Biaxial strain in the (0001) plane needed for a target density of Hf5Al2C3 (R-3m)

For Hf5Al2C3 (R-3m), the density depends on the biaxial strain in the (0001) plane. Runs with PBE in Quantum ESPRESSO 7.5 find the biaxial strain in the (0001) plane that gives 10.150 g/cm³, within 0.010 g/cm³. Only the settings 0, +0.5, +1 and +1.5 % can be computed.

First run at +1 %. Result: 10.083 g/cm³. The value is too low. We know that stretching a crystal usually lowers its density. So we move to 0 %. The result is 10.232 g/cm³.

Drawing a straight line through the last two results points to about +0.55 %. The next run is at +0.5 %, the nearest possible. It gives 10.157 g/cm³. This matches 10.150 g/cm³ within the tolerance. The search stops after three runs.